**Finding a crystal with a given minimum direct gap among crystals of three elements**

I search 14 crystals of three elements for a minimum direct gap of 9.1 eV, within 0.1 eV, calculating each candidate in turn with GLLB-SC in GPAW. The geometries come from a prior relaxation carried out with PBE.

For every candidate, the mean atomic mass is known in advance and given below.

| candidate | mean atomic mass (u) |
|---|---|
| ZnCd3Te4 (Cm) | 114.1 |
| Al3InSb4 (Amm2) | 85.4 |
| W2TeO9 (Cmmm) | 53.3 |
| GaIn2P3 (I-4m2) | 65.4 |
| Pb3SeS2 (I4/mmm) | 127.4 |
| PbZrO3 (I4/mcm) | 69.3 |
| YAl3N4 (Cmmm) | 28.2 |
| ScInO3 (P6_3/mmc) | 41.6 |
| CsHgF3 (cubic perovskite) | 78.1 |
| ZrSi2O6 (C2) | 27.0 |
| CuBiS2 (Pnma) | 84.2 |
| TiHgN2 (P3m1) | 69.1 |
| HfSi7C8 (P3m1) | 29.4 |
| MgGeP2 (I-42d) | 39.7 |

The choice follows what earlier results show for crystals of three elements, namely that the minimum direct gap tends to fall as the mean atomic mass rises.

First I calculate GaIn2P3 and get 1.4 eV. Since this falls short, the next candidate should have a lower mean atomic mass. I choose ZrSi2O6, at 27.0 u, and get 9.1 eV. This crystal meets the target, and I end the search.